**The density of Ni3PtSi3Ge (Pm) as a function of biaxial strain in the (001) plane**

My aim in this section is to find the biaxial strain in the (001) plane at which Ni3PtSi3Ge (Pm) attains a density of 8.056 g/cm³, to within 0.010 g/cm³. The calculations were done with PBE, using GPAW 26.7.0. The available data are limited to the settings -0.8, 0, +0.8 and +1.6 %.

The run at 0 %, with which I began, gives 8.149 g/cm³. It is known that stretching a crystal usually lowers its density. With the current value too high, this points me towards +0.8 %, where the result is 8.090 g/cm³. On a linear estimate from the last two runs, the target lies at about +1.26 %. The next run was therefore at +1.6 %, which is as close as the settings allow, and it gives 8.031 g/cm³. I have to conclude that none of the available settings is within the tolerance. The results for the neighbours +0.8 % and +1.6 % bracket the target of 8.056 g/cm³. Of these, +1.6 % comes closest, giving 8.031 g/cm³. A straight line through the two results would meet the target at roughly +1.26 %.

The following table gathers the runs described above in the order in which they were made.

```
strain (%),density (g/cm³)
0,8.149
0.8,8.090
1.6,8.031
```